Among 13 crystals that contain germanium, we look for one whose density is 4.627 g/cm³, to within 0.200 g/cm³. Each candidate is calculated separately with PBE, using VASP. Below, the candidates are listed with their mean atomic mass, which we know beforehand.

\begin{tabular}{lr}
\hline
candidate & mean atomic mass (u) \\
\hline
Y2Ge2O7 (Fd-3m) & 39.6 \\
Al3Pd4Ge (R3) & 72.4 \\
Si21Ge2Sn (Cmm2) & 35.6 \\
Si3GeO8 (C2/m) & 23.7 \\
Ni2Pt2Si3Ge (Pm) & 83.1 \\
SiGe3Sn2N8 (Pm) & 42.5 \\
Ge4Te2SeS (P2/m) & 82.1 \\
Cu2GePbSe4 (I-4) & 90.4 \\
HfSiGeSnO8 (Pmmm) & 43.8 \\
Mn3GeC (Pm-3m) & 49.9 \\
PdMoGe (P4/nmm) & 91.7 \\
NiPdPt4Ge3 (Pm) & 129.3 \\
CdGeN2 (P2\_1/c) & 53.3 \\
\hline
\end{tabular}

To choose among the candidates, we use a trend seen in earlier results for crystals that contain germanium: those with a higher mean atomic mass mostly show a higher density.

The calculation for Mn3GeC comes first and gives 7.611 g/cm³. Since the value is too high, the next candidate should have a lower mean atomic mass. We take Si3GeO8, with 23.7 u, which gives 4.667 g/cm³. The result lies within the tolerance, which makes this the crystal sought. No further candidates need to be checked.